### Worked solution: a target density of states near the Fermi level among crystals that contain antimony

I search 14 crystals that contain antimony for a density of states near the Fermi level of 1.113 states/eV per atom, allowing 0.030 states/eV per atom. One candidate at a time, I compute the density of states near the Fermi level with PBE in Quantum ESPRESSO. From earlier calculations, the candidates have the following mean nearest-neighbour distances.

| candidate | structure | mean nearest-neighbour distance (Å) |
|---|---|---|
| Mn2BiSb | P-6m2 | 2.788 |
| Be3InSb2P | P-6m2 | 2.389 |
| Cu6PbSb | P4/mmm | 2.752 |
| AlInSb2N4 | P3m1 | 2.100 |
| PdSb4 | Ccce | 2.837 |
| GaSb2As2P | I-4m2 | 2.622 |
| Ga2Ni3Sb2 | C2/m | 2.447 |
| Al3SbAsP3 | Pmm2 | 2.450 |
| Pt7Sb | Fm-3m | 2.842 |
| CaZrSi2Sb2 | Imm2 | 2.757 |
| Ga2Sb3AsP4 | R3m | 2.506 |
| Cd3SbP | Cmme | 2.740 |
| TiAlSb2 | P-4m2 | 2.715 |
| GaSbN2 | P-4m2 | 2.077 |

In earlier results for crystals that contain antimony, the density of states near the Fermi level is mostly higher when the mean nearest-neighbour distance is larger. This tells me which candidate to try.

The first candidate is PdSb4. Its density of states near the Fermi level is 0.621 states/eV per atom.

The value is too low, so the next candidate is Pt7Sb, with a larger mean nearest-neighbour distance of 2.842 Å. It yields 1.133 states/eV per atom.

That is within tolerance: 1.133 states/eV per atom for Pt7Sb. I made two runs to get here.